We search 10 crystals of the NiAs type for one with a net spin moment per atom of 1.43 μB, within 0.06 μB, computing candidates one by one with PBE in the unnamed code. From earlier calculations, the volume per atom of every candidate is already known:

```
candidate  volume per atom (Å³)
FeSe                       17.0
MnSe                       19.1
MnAs                       16.0
MnO                        10.9
CoO                         9.2
CoSn                       17.5
TiCu                       16.4
NiO                         9.3
CrSb                       20.5
MnSb                       20.4
```

For crystals of the NiAs type, earlier results mostly pair a larger volume per atom with a larger net spin moment per atom. Candidates are picked with this in mind.

A first run on CoSn yields 0.41 μB. The value lies below the target. Next is CrSb, whose volume per atom of 20.5 Å³ is larger, and it gives 1.40 μB. Here the search ends, since this is the crystal that was looked for.